# Matching a wanted minimum optical phonon frequency within crystals that contain phosphorus: a computational search

This search covers 13 crystals that contain phosphorus and targets a minimum optical phonon frequency of 165.89 cm⁻¹ within 3.00 cm⁻¹. The minimum optical phonon frequency is calculated for each candidate in turn, with PBEsol in the unnamed code. Earlier calculations give the mean nearest-neighbour distance of each candidate, listed below.

| candidate | structure | mean nearest-neighbour distance (Å) |
|---|---|---|
| ZnSiAsP | I2_12_12_1 | 2.313 |
| Al6Sb3As2P | Pm | 2.485 |
| Al3In2P5 | Imm2 | 2.395 |
| In3As2P | Cmc2_1 | 2.576 |
| Na2CuPS4 | I-4 | 2.298 |
| Al6SbP5 | P3m1 | 2.393 |
| WP2 | Cmc2_1 | 2.265 |
| NaScZn4P4 | P2/m | 2.441 |
| Ga6PN5 | P31m | 1.982 |
| AlP | wurtzite | 2.366 |
| SrLiP | P-62m | 2.864 |
| In3SbAsP | P3m1 | 2.622 |
| AlGa2InP4 | P3m1 | 2.381 |

Among crystals that contain phosphorus, a larger mean nearest-neighbour distance has mostly gone with a lower minimum optical phonon frequency in earlier results. We use this to pick candidates. The first result, for ZnSiAsP, is 83.89 cm⁻¹. The value is too low, and WP2, having a smaller mean nearest-neighbour distance of 2.265 Å, is therefore examined. It gives 163.92 cm⁻¹. The search ends here, since this crystal is the one that matches 165.89 cm⁻¹.